# Finding a crystal with a given mean nearest-neighbour distance among crystals of space group I4/mcm

We look for a crystal among 13 crystals of space group I4/mcm whose mean nearest-neighbour distance is 2.69 Å, to within 0.03 Å. Candidates are calculated one by one with PBEsol in GPAW. Each candidate's mean atomic mass is known in advance and appears in the table below.

| candidate | mean atomic mass (u) |
|---|---|
| SiS2 | 30.74 |
| Co2Cu | 60.47 |
| Cs3MnBr5 | 94.80 |
| PtPb2 | 203.16 |
| PbS2 | 90.44 |
| GeS2 | 45.58 |
| ZnPbTe2 | 131.94 |
| Fe5B2P | 41.48 |
| Ta2Si | 129.99 |
| V5SiB2 | 38.05 |
| SnS2 | 60.94 |
| GaAuTe2 | 130.47 |
| CuPt2 | 151.24 |

The choice is guided by what earlier results show for crystals of space group I4/mcm: where the mean atomic mass is higher, the mean nearest-neighbour distance is mostly larger as well.

1. We start with GeS2. Its mean nearest-neighbour distance is 2.33 Å.
2. Too low. Moving to a higher mean atomic mass, the search takes Cs3MnBr5, at 94.80 u, which returns 2.97 Å.
3. A linear estimate from the last two results points to a mean atomic mass of about 73.27 u. The closest candidate left is SnS2, at 60.94 u. It gives 2.39 Å.
4. Drawing a straight line through the last two results, we expect the target near a mean atomic mass of 78.45 u. PbS2, with 90.44 u, is the nearest remaining candidate and gives 2.40 Å.

The search ends here without a match. Judging by the results so far and the rule that guided the search, the crystal we are looking for should have a mean atomic mass between 90.44 u and 94.80 u, but none of the candidates not yet computed falls in that range. The closest result came from Cs3MnBr5, at 2.97 Å.